### Which thickness of a film with (0001) faces gives Sc3Cd (P6_3/mmc) the wanted density of states near the Fermi level

The density of states near the Fermi level of Sc3Cd (P6_3/mmc) depends on the thickness of a film with (0001) faces. Which thickness of a film with (0001) faces gives 1.702 states/eV per atom, within 0.020 states/eV per atom? PBE calculations in VASP are used to find out. Runs are available only at 7.8, 10.4, 13 and 15.6 Å.

First run: 13 Å, giving 1.749 states/eV per atom.

This is above the target. To find the direction, a second run is made at 15.6 Å. It gives 1.709 states/eV per atom. This is within the tolerance. The search ends.